For CuSn3O4 (single layer), the question is which strain along the line at right angles to a shortest lattice vector under uniaxial stress gives a film height of 2.385 Å, with a tolerance of 0.006 Å. The runs use MACE-MPA-0 in MACE. Calculations are available only at 0, +1.5, +3 and +6 %.

Starting at +3 %, the result is 2.333 Å. That is too low. To find out which way the value moves, a second run is made at 0 %, and it gives 2.387 Å. This meets the target of 2.385 Å within the tolerance, which ends the search.